The aim here is to find the biaxial strain in the (0001) plane that gives ZrHf2Se5S (P3m1) a band gap of 0.32 eV, within 0.01 eV. All runs use PBE+D3(BJ), in VASP 6.6.1. Values can be obtained at 0, +0.5, +1 and +1.5 %, but not in between.

A first run is made at +1.5 %. The result is 0.34 eV. Too high a result at the end of the range leaves only one direction open. The first run gave such a result. The next run therefore uses +0.5 %. It yields 0.30 eV. By a linear estimate from the last two runs, the target lies at about +1.00 %. The next run is at +1 %, the closest setting. It gives 0.32 eV. This meets the target of 0.32 eV within the tolerance. The search is complete.

The following table gives every run in this section, in the order in which it was carried out.

```
strain (%)  band gap (eV)
1.5                  0.34
0.5                  0.30
1                    0.32
```